### Locating a target bulk modulus among crystals of three elements

To find a crystal among 11 crystals of three elements whose bulk modulus is 70.67 GPa, within 6.00 GPa, we run PET-OMat-S calculations in UPET 0.3.1 for one candidate at a time.

The following table gives the volume per atom of the candidates, as found in earlier calculations.

| candidate | structure | volume per atom (Å³) |
|---|---|---|
| TaVRh2 | P4/mmm | 14.8 |
| BaPI | Cc | 37.2 |
| NbAl2Co | P4/mmm | 14.6 |
| Sc3GeSn | Pm-3m | 25.3 |
| YSc4N5 | Immm | 12.2 |
| TiNiSi | half-Heusler | 14.5 |
| HgZnTe2 | P6_3mc | 33.1 |
| TiCoF6 | P4/mmm | 15.4 |
| GeSnPb3 | Cm | 37.9 |
| Ti2AgPt | P4/mmm | 16.4 |
| Mg2HgTe3 | P3m1 | 35.3 |

Earlier results help here. Among crystals of three elements, those whose volume per atom is larger mostly have a bulk modulus that is lower, and this guides the choice.

1. The search opens with Mg2HgTe3, whose bulk modulus is 34.07 GPa.
2. Being below the target, this points to a smaller volume per atom, so we try HgZnTe2 at 33.1 Å³. It yields 37.51 GPa.
3. This is too low, so we turn to a crystal with a smaller volume per atom: Sc3GeSn, with 25.3 Å³. It gives 62.90 GPa.
4. The value lies below the target, so the next candidate should have a smaller volume per atom. We choose TiCoF6 (15.4 Å³) and obtain 74.07 GPa.

It matches the target of 70.67 GPa, and the search stops with this crystal.